From 13 crystals of space group R-3m that contain nickel, a crystal with a Fermi velocity of 3.7 ×10⁵ m/s, within 0.1 ×10⁵ m/s, is to be found. Candidates are calculated singly with PBE in SIESTA 5.4.2. Relaxation of the crystal structures had been carried out with PBEsol in advance. Each candidate is listed below together with its known mean atomic mass.

\begin{tabular}{lr}
\hline
candidate & mean atomic mass (u) \\
\hline
MnNi2Pt & 91.9 \\
FeNi3 & 58.0 \\
NiRu & 79.9 \\
NiCu2Ag & 73.4 \\
NiPd & 82.6 \\
AlNiCu2 & 53.2 \\
FeNi & 57.3 \\
CoNi2Pt & 92.8 \\
AlNi & 42.8 \\
Ni2PtRu & 103.4 \\
NiPt & 126.9 \\
NiCu3 & 62.3 \\
Ni2PdPt & 104.7 \\
\hline
\end{tabular}

For crystals of space group R-3m that contain nickel, earlier calculations indicate that the Fermi velocity is mostly lower where the mean atomic mass is higher. Candidates are selected with this in mind. NiCu3 is calculated first, giving 5.5 ×10⁵ m/s. The result is too high. Ni2PtRu, whose mean atomic mass is higher at 103.4 u, follows and gives 3.2 ×10⁵ m/s. The linear estimate based on the last two results is a mean atomic mass of 94.5 u. CoNi2Pt, with 92.8 u, is the closest candidate left, and 3.1 ×10⁵ m/s is obtained. Contrary to the rule of thumb, CoNi2Pt lies further from the target, which shows that the mean atomic mass alone does not decide. The search goes on. Since the value is too low, NiPd is calculated next for its lower mean atomic mass of 82.6 u. The result is 2.9 ×10⁵ m/s. NiPd does not follow the rule of thumb, as its result moved away from the target. The mean atomic mass thus does not account for everything, and the search is continued. Since the value is too low, NiCu2Ag is calculated next for its lower mean atomic mass of 73.4 u. The result is 5.4 ×10⁵ m/s. From a straight line through the two latest results, a mean atomic mass of about 79.7 u is expected. Of the remaining crystals, NiRu (79.9 u) is nearest, giving 3.7 ×10⁵ m/s. This matches 3.7 ×10⁵ m/s within the tolerance, so the search is concluded with this crystal.